Using VASP with PBEsol, the formation energy is calculated for one of 12 crystals of space group I4/mmm that contain fluorine after another, until one comes within 0.06 eV/atom of -2.81 eV/atom. The table below lists the volume per atom of each candidate, taken from earlier calculations.

| candidate | volume per atom (Å³) |
|---|---|
| K2HgF4 | 19.5 |
| CsBrF | 29.9 |
| Zn3Br4F2 | 24.0 |
| Cs2InAgCl4F2 | 25.1 |
| Ag5Cl4F | 20.4 |
| Na3Li2F5 | 10.9 |
| LiBrF | 17.0 |
| In2NiF4 | 15.8 |
| Sr2Ti2Bi2OF2 | 19.8 |
| Sr2Ti2Sb2OF2 | 19.2 |
| Rb2MnF4 | 17.4 |
| Na5Li3F8 | 11.0 |

Among crystals of space group I4/mmm that contain fluorine, a larger volume per atom has mostly gone with a higher formation energy in earlier results. That is a useful guide for picking the next candidate.

Starting with LiBrF, the calculation gives -1.75 eV/atom. That is too high, so the next candidate has a smaller volume per atom: Na3Li2F5, with 10.9 Å³. It gives -2.78 eV/atom. That is close enough to -2.81 eV/atom, which makes this the crystal the search was after.